We look for a crystal with a density of 3.84 g/cm³, allowing 0.30 g/cm³, among 13 crystals that contain carbon. One candidate at a time is calculated with AM05 in VASP. The following table gives the known mean atomic mass of every candidate.

| candidate | mean atomic mass (u) |
|---|---|
| GeSnPbC (Pmm2) | 102.64 |
| HfV2C3 (P-3m1) | 52.73 |
| TaVMoC2 (R3m) | 70.37 |
| Si3GeC4 (Cm) | 25.62 |
| Nb2GaC (P6_3/mmc) | 66.89 |
| Nb2CS (P6_3/mmc) | 57.47 |
| Ta2VCN2 (Amm2) | 75.48 |
| Hf2AlC (R-3m) | 98.99 |
| HfSnC2 (P-4m2) | 80.31 |
| SiC (P6_3mc) | 20.05 |
| ZrInCN (P4/mmm) | 58.02 |
| Ti3GeC2 (P6_3/mmc) | 40.04 |
| Nb2AsC (P6_3/mmc) | 68.19 |

For crystals that contain carbon, previous results suggest a simple guide: where the mean atomic mass is higher, the density is mostly higher as well. The candidates are picked with this in mind.

First calculated is Ti3GeC2, and the result is 5.54 g/cm³.

The value is too high. A lower mean atomic mass should help, so SiC (20.05 u) is next. Its result is 3.23 g/cm³.

The last two points, on a straight line, reach the target at a mean atomic mass near 25.33 u. The nearest candidate still untried is Si3GeC4 (25.62 u), which gives 3.95 g/cm³.

The search ends with this crystal, after three runs.